### Finding the biaxial strain in the (001) plane that gives MgSiN2 (Pna2_1) the wanted mean nearest-neighbour distance

The aim here is to find the biaxial strain in the (001) plane at which MgSiN2 (Pna2_1) has a mean nearest-neighbour distance of 1.8469 Å, within 0.0009 Å. The calculations use PET-OMat-S in UPET. We only have calculations at -0.8, 0, +0.8 and +1.6 %, so those are the settings to choose from.

The search begins at -0.8 %, with a result of 1.8295 Å.
So far the result is too low. We know that stretching a crystal usually moves its atoms apart, so the search moves to 0 %. That run gives 1.8354 Å.
Going by a straight line through the last two runs, the target should be at about +1.56 %. Running at the nearest setting, +1.6 %, gives 1.8471 Å.
It is within the tolerance, so the search is done after three runs.

The table below lists every run from the text above, from first to last.

```
strain (%)	mean nearest-neighbour distance (Å)
-0.8	1.8295
0	1.8354
1.6	1.8471
```